# Searching crystals of space group P6/mmm for a given maximum zone-centre phonon frequency without LO shift

The task in this entry is to find, among 15 crystals of space group P6/mmm, one whose maximum zone-centre phonon frequency without LO shift is 376.95 cm⁻¹ within 20.00 cm⁻¹. Each candidate is calculated separately with PBEsol in VASP 6.6.1.

Earlier calculations give the following values of volume per atom for the candidates.

```
candidate,volume per atom (Å³)
ThCd2,24.501
LaSi2,20.930
Li2Zn,14.759
BaGa5,21.736
LiGa2,16.346
KAs4BrO6,18.020
CaPd5,17.475
ZrAl2,17.711
LaPb2,30.570
LuB2,10.915
SrGa2Ir3,17.477
LaHg2,25.145
SrCu5,15.388
RbLi4La,34.860
IrPb,21.097
```

The choice is guided by a trend seen earlier for crystals of space group P6/mmm. Where the volume per atom is larger, the maximum zone-centre phonon frequency without LO shift is mostly lower. A first calculation, for RbLi4La, gives a maximum zone-centre phonon frequency without LO shift of 309.26 cm⁻¹. The value falls short of the target. Next comes LaPb2, with a smaller volume per atom of 30.570 Å³, and it gives 90.66 cm⁻¹. This goes against the rule: LaPb2 lies further from the target than before. So volume per atom alone does not settle the matter, and I continue. Since the result lies below the target, I choose a candidate with a smaller volume per atom. It is BaGa5 (21.736 Å³), and the result is 169.72 cm⁻¹. To bring the value up I take SrCu5, whose volume per atom of 15.388 Å³ is smaller. It yields 257.57 cm⁻¹. Since the result lies below the target, I choose a candidate with a smaller volume per atom. It is LuB2 (10.915 Å³), and the result is 702.95 cm⁻¹. From the last two results, a straight line points to a volume per atom of about 14.189 Å³. I take Li2Zn, whose volume per atom of 14.759 Å³ is the closest remaining, and get 390.68 cm⁻¹. The search is complete after six runs, since this is the crystal sought.